# Crystals that contain oxygen: locating a crystal with a prescribed density

Among 9 crystals that contain oxygen, the aim was to find one with a density of 7.92 g/cm³ within 0.20 g/cm³. The density was calculated for one candidate at a time with rev-vdW-DF2 in VASP. The following table gives the mean atomic mass of each candidate, which was available beforehand.

| candidate | mean atomic mass (u) |
|---|---|
| Zn3Sn5O8 (P4mm) | 57.36 |
| WO2F2 (Pmc2_1) | 50.77 |
| LiH2NO3 (P2_1/c) | 10.14 |
| In2Ge4O11 (P-1) | 40.95 |
| SrO (rock salt) | 51.81 |
| MoO2 (P4_2/mnm) | 42.65 |
| Sc6Al2O (Fm-3m) | 37.74 |
| WGeO4 (P4/mmm) | 53.41 |
| AgPb4ClO4 (P4/n) | 103.61 |

Among crystals that contain oxygen, earlier results showed that the density was mostly higher where the mean atomic mass was higher, and candidates were chosen accordingly. A first calculation for In2Ge4O11 yielded a density of 4.22 g/cm³. Since the value fell short of the target, the next candidate had a higher mean atomic mass. This was AgPb4ClO4 (103.61 u), which gave 8.02 g/cm³. This crystal met the requirement, and the search ended after two runs.